Among 9 films that contain oxygen, I searched for the one whose electron affinity is 1.94 eV, with a tolerance of 0.10 eV. I calculated the electron affinity for each candidate in turn using LAK in VASP 6.6.1. For the geometry of each crystal I used structures relaxed earlier with r2SCAN. For each candidate, the band gap is known from earlier calculations, as shown in the following table.

```
candidate,crystal structure,film,band gap (eV)
BaO2(001),I4/mmm,6.8 Å,3.09
Li2GeO3(100),Cmc2_1,9.7 Å,4.62
LuOF(0001),R-3m,12.4 Å,4.87
MgHf2O5(001),Cmcm,10.4 Å,3.95
YClO(100),P4/nmm,9.7 Å,4.79
HfGeO4(010),Cmmm,13.3 Å,2.19
BaGeO3(001),P2_12_12_1,12.8 Å,4.08
AlAgO2(010),Pna2_1,3.4 Å,1.94
LiBO2(010),P2_1/c,8.7 Å,5.89
```

Earlier results for films that contain oxygen show that those with a larger band gap mostly have a smaller electron affinity. I used this to guide my choice. I began the search with HfGeO4(010) and obtained 5.54 eV. The value was too high. I therefore picked LuOF(0001), with a larger band gap of 4.87 eV, and got 1.99 eV. So this is the crystal I was searching for, and I stopped at this point.